Which of 9 crystals of space group I-4 that contain sulfur has a Debye temperature of 171.9 K within 4.0 K? To answer this, candidates were calculated one after another using PBEsol as implemented in the unnamed code.

For reference, the values of mean nearest-neighbour distance obtained in earlier calculations are summarised below for all candidates.

| candidate | mean nearest-neighbour distance (Å) |
|---|---|
| AlAg2BS4 | 2.118 |
| GaAuSnS4 | 2.339 |
| InTlTeS4 | 2.533 |
| InAg2BS4 | 2.146 |
| LiGaSnS4 | 2.322 |
| ZnAg2SnS4 | 2.382 |
| GaAg2BS4 | 2.120 |
| Na2BeSnS4 | 2.310 |
| Li2GaInS4 | 2.338 |

Previous results for crystals of space group I-4 that contain sulfur show a general tendency for the Debye temperature to be lower when the mean nearest-neighbour distance is larger, and candidates were chosen with this in mind.

1. We began with AlAg2BS4, obtaining a Debye temperature of 298.9 K.
2. Being above the target, this result points to a larger mean nearest-neighbour distance. InTlTeS4, with 2.533 Å, was therefore calculated next and gives 170.1 K.

The search thus ends with this crystal, whose value agrees with the target of 171.9 K within the tolerance.